**Search among crystals that contain tungsten for a given formation energy**

Target formation energy: 0.454 eV/atom, within 0.100 eV/atom. Candidates: 12 crystals that contain tungsten. Calculated one by one, PBEsol, VASP.

Earlier calculations give the mean nearest-neighbour distance of each candidate. They are listed below.

| candidate | structure | mean nearest-neighbour distance (Å) |
|---|---|---|
| Ti2CuW2 | Cm | 2.65 |
| Ni4WMo | C2/m | 2.52 |
| TaW7N8 | Fmm2 | 2.18 |
| Nb3W2Si3 | P6_3/mcm | 2.57 |
| TiW4 | Fmmm | 2.72 |
| Pt2WMo | Pm | 2.73 |
| NbWSi4 | P2_1/m | 2.63 |
| AgRu2W | Heusler | 2.67 |
| NbWMo2 | Heusler | 2.74 |
| TaW3 | R-3m | 2.77 |
| WO3 | P4/nmm | 1.84 |
| HfVIrWO8 | Pmmm | 1.96 |

For crystals that contain tungsten, a larger mean nearest-neighbour distance mostly goes with a higher formation energy. That is from earlier results. We use it to pick the next candidate.

1. Began with Ti2CuW2, which gives 0.103 eV/atom.
2. This is below the target, so a crystal with a larger mean nearest-neighbour distance is next: TaW3, with 2.77 Å. It gives 0.449 eV/atom.

That matches the target of 0.454 eV/atom. This is the crystal we looked for.